Among 10 crystals of space group Cmm2 that contain oxygen, the one sought has a mean nearest-neighbour distance of 2.0862 Å, allowing 0.0100 Å. Its mean nearest-neighbour distance is obtained candidate by candidate with MACE-MPA-0+D3(BJ) in MACE 0.3.16. The table lists the candidates with their known mean atomic masses.

```
candidate   mean atomic mass (u)
ZrHfGe2O8                   45.2
ZrHfSi2O8                   37.8
Si2GeSnO8                   31.3
Sr2Ca2As2O                  60.2
Li2TeO3                     31.6
HfGe2SnO8                   47.5
ZrHfTi2O8                   41.1
SiGeSn2O8                   38.8
SiGe2SnO8                   35.0
ZrHfSn2O8                   52.9
```

Earlier results for crystals of space group Cmm2 that contain oxygen show that those with a higher mean atomic mass mostly have a larger mean nearest-neighbour distance. This guides the choice among the candidates.

1. For ZrHfTi2O8, the first candidate, the calculation gives 1.9826 Å.
2. The value is below the target. A candidate with a higher mean atomic mass, ZrHfGe2O8 at 45.2 u, gives 1.9418 Å.
3. Against expectation, the result for ZrHfGe2O8 moves away from the target, so mean atomic mass is not the only influence. Since the result falls short of the target, ZrHfSn2O8 follows, its mean atomic mass being higher at 52.9 u. The result is 2.0825 Å.

Here the crystal that was looked for is found, and no further candidates are needed.